Which pressure gives LuMn4Al8 (I4/mmm) the wanted density

The aim is to find the pressure at which the density of LuMn4Al8 (I4/mmm) comes to 5.510 g/cm³, within 0.010 g/cm³, using PBE calculations in CP2K 2026.2. The accessible settings are limited to 0, 2, 4 and 8 GPa, and no intermediate values can be run.

At 0 GPa, the first run gives 5.428 g/cm³. Because pressure raises the density, a value that is too low indicates which side to search next. The choice is 4 GPa, giving 5.580 g/cm³. The last two runs, joined by a straight line, put the target near 2.2 GPa. 2 GPa is the closest available setting and gives 5.506 g/cm³. Here the result falls within the tolerance, which concludes the search.